# Finding the biaxial strain in the (0001) plane that gives Ti2V2WC5 (R3m) the volume per atom I want

The aim is to locate the biaxial strain in the (0001) plane for which the volume per atom of Ti2V2WC5 (R3m) comes to 9.839 Å³ within 0.010 Å³, using PET-MAD-S 1.6 in UPET. The calculations can only be done at 0, +0.8, +1.6 and +2.4 %, not at values in between.

At 0 %, the first result is 9.747 Å³. At this point the result is too low. We know that stretching a crystal usually gives it more volume, so the search moves to +0.8 %, and that run gives 9.845 Å³.

That meets the target within the tolerance, so we can stop here. An interpolation between the calculated points places exactly 9.839 Å³ at about +0.751 %.